**Which pressure brings AlGa3P4 (Amm2) to the desired density**

The question was at which pressure the density of AlGa3P4 (Amm2) comes to 3.94 g/cm³, within 0.01 g/cm³. I answered it by calculations with PBEsol in VASP. Runs are possible only at the following settings: 0, 1.5, 3, 4.5 and 6 GPa.

The starting point was 0 GPa, where the result was 3.70 g/cm³. It is known that pressure raises the density. As the value was too low, the next run used 3 GPa, and the result was 3.83 g/cm³. A linear estimate from the last two runs places the target at about 5.5 GPa. I ran the nearest available setting, 6 GPa, and obtained 3.94 g/cm³. As this is within the tolerance, no further runs were needed. The search took three runs in total.